Target: a minimum direct gap of 4.751 eV for Na2Si2O5 (Ccc2), with a tolerance of 0.005 eV. We vary the biaxial strain in the (001) plane and calculate each case with PBE in SIESTA. Structure relaxation was done first, with r2SCAN, and the values here build on those structures. Only -0.5, 0, +0.5 and +1 % are possible settings for a run here.

Run one, at 0 %: 4.719 eV. Too low, and with a single point the direction is unclear. A second run at -0.5 % gives 4.748 eV. That is inside the tolerance. No further runs are needed.